Which biaxial strain in the (001) plane gives InCuSe2 (P-4m2) a mean nearest-neighbour distance of 2.441 Å, within 0.001 Å? We address this with PBEsol calculations in VASP. Calculations are available only at -2, -1, 0, +1 and +2 %.

The initial setting is 0 %. It yields 2.453 Å.

The result to date is too high. The next step follows from the fact that stretching a crystal usually moves its atoms apart. Setting -2 % gives 2.441 Å.

With this result inside the tolerance, the search stops.